The question now is at which biaxial strain in the (001) plane the band gap of CsClO4 (F-43m) reaches 5.307 eV, to within 0.004 eV. I answer it with PBE calculations in VASP. My calculations are limited to the following settings: 0, +0.8, +1.6 and +2.4 %.

At 0 % I obtain 5.334 eV. My first run used a setting at one end of the range, and the value came out too high. That leaves settings on one side only, so I try +0.8 % next, which gives 5.307 eV. This is close enough to the target of 5.307 eV, and the search ends after two runs.